### Effect of share of Se replaced by S on the band gap of Ga2CuPSe2 (I-4m2)

Calculations with r2SCAN+D3(BJ)-ATM in the unnamed plane-wave code locate the share of Se replaced by S that brings the band gap of Ga2CuPSe2 (I-4m2) to 0.767 eV, within 0.006 eV. The runs are restricted to 0, 25, 50, 75 and 100 %.

Run one, at 0 %, gives 0.615 eV. The next run uses 50 % and gives 0.755 eV. It lies on the only remaining side, because the first run, at an extreme setting, was too low. A further step, to 100 %, yields 0.817 eV. With the target bracketed by 50 % and 100 %, a run at 75 % yields 0.770 eV. As this lies within the tolerance, no further runs are needed. The search took four runs.